**The volume per atom of CaBHO3 (P2_1/c) as a function of the biaxial strain in the (001) plane**

To determine the biaxial strain in the (001) plane at which CaBHO3 (P2_1/c) attains a volume per atom of 10.850 Å³, within 0.010 Å³, a series of MACE-MPA-0 calculations was carried out in MACE. Calculations are available only at -2, -1, 0, +1 and +2 %, so the search is confined to these settings.

At 0 %, the initial run yields 11.013 Å³.

It is known that stretching a crystal usually gives it more volume. As the result so far was too high, the search continued with -2 %, yielding 10.850 Å³. This lies within the tolerance, and the search ended there.